Which of 9 crystals that contain potassium has a band gap of 4.7 eV, to within 0.2 eV? We calculate the band gap for one candidate at a time, using r2SCAN in VASP.

Before we start, here is the mean atomic mass of each candidate, which is known in advance.

```
candidate,structure,mean atomic mass (u)
K2ZrWO6,P4/mmm,44.9
KNaO,half-Heusler,26.0
KBaNbSnO6,F-43m,48.4
RbKCa2F6,Fm-3m,31.9
RbKTiCl6,F-43m,42.8
KSn2As2,R-3m,85.3
K2SnPbCl6,P4/mmm,61.7
KAs4BrO6,P6/mmm,42.9
KPH2SeO3,Cm,24.9
```

Earlier results for crystals that contain potassium show that those with a higher mean atomic mass mostly have a smaller band gap. We use this to guide our choice.

First, KSn2As2: the calculation gives 0.0 eV.

That is too low, so we pick a crystal with a lower mean atomic mass: K2ZrWO6, whose mean atomic mass is 44.9 u. It gives 0.0 eV.

We are below the target, so we go to KPH2SeO3, whose mean atomic mass is lower at 24.9 u. This gives 4.6 eV.

With 4.6 eV, KPH2SeO3 is close enough to 4.7 eV, so we can stop here.